So for Al6AsP5 (P3m1), we're looking for the pressure where the lattice parameter c comes out at 18.9802 Å, within 0.0100 Å. The runs are PBEsol, done in Quantum ESPRESSO 7.5. The choices are 0, 1, 2 and 3 GPa. Those are the only settings we can run.

At 0 GPa, the result is 19.0560 Å. That's our starting point. Our value is too high. Because pressure usually shortens the lattice parameters, the next step is 1 GPa. It gives 18.9822 Å. That is close enough to 18.9802 Å. The search is done after two runs.